The goal here is to find, among 13 crystals of space group R3 that contain oxygen, one with a minimum direct gap of 2.0 eV, within 0.1 eV. Candidates were calculated one after another with revPBE in GPAW. Be aware that the structures were not relaxed with the same method. The relaxation was done earlier with PBE. We already know the mean atomic mass for all candidates, as shown below.

| candidate | mean atomic mass (u) |
|---|---|
| NaLiNb2O6 | 31.17 |
| MgCdSiGeO6 | 33.34 |
| LaScAlBiO6 | 51.58 |
| Mg2TiGeO6 | 26.51 |
| Li2TaVO6 | 34.18 |
| Mg2WGeO6 | 40.11 |
| Sc3GaO6 | 30.06 |
| Li2NbSbO6 | 32.45 |
| Li2NbVO6 | 25.37 |
| Li2NbBiO6 | 41.18 |
| Ga3InO6 | 42.00 |
| Li7TaO6 | 23.25 |
| LaYCr2O6 | 42.78 |

Within crystals of space group R3 that contain oxygen, the mean atomic mass and the minimum direct gap have mostly moved in opposite directions in earlier results: a higher mean atomic mass, a smaller minimum direct gap. That helps decide where to look.

1. Starting with Li7TaO6, the calculated minimum direct gap is 4.7 eV.
2. The result lies above the target. We therefore moved to a higher mean atomic mass and tried LaYCr2O6 (42.78 u), which gives 1.6 eV.
3. Drawing a straight line through the two most recent results gives a mean atomic mass of roughly 40.26 u. Among those left, Mg2WGeO6 (40.11 u) is nearest, and its result is 2.0 eV.

This crystal meets the target of 2.0 eV and is the one we wanted. The search took three runs.